At which biaxial strain in the (0001) plane does the density of LaFe2BiO6 (R3) reach 7.363 g/cm³, to within 0.010 g/cm³? Calculations with r2SCAN in the unnamed code are used to find out. Calculations can be run only at the following settings: -1.6, -0.8, 0, +0.8 and +1.6 %.

We begin at −0.8 %, which gives 7.497 g/cm³. As things stand the result is too high. We know that stretching a crystal usually lowers its density, and this points towards +0.8 %. That setting gives 7.359 g/cm³.

That meets the target: at +0.8 % the result is 7.359 g/cm³, found after two runs. Between the runs, the value should equal 7.363 g/cm³ exactly at about +0.754 %, by interpolation.